To find where the surface energy of In2Cu (C2/m) equals 0.566 J/m² within 0.007 J/m², we vary the thickness of a film with (010) faces and calculate each setting with PET-OMAD-S in UPET. We compute this quantity only at 3.5, 5.2, 6.9 and 8.6 Å.

A first calculation at 6.9 Å gives 0.580 J/m².
The value exceeds the target. Since one run does not reveal the direction, we calculate a second point at 3.5 Å and obtain 0.754 J/m².
This moves away from the target. Turning to the other side, we run at 8.6 Å and obtain 0.562 J/m².
The result meets the tolerance, and no further runs are needed.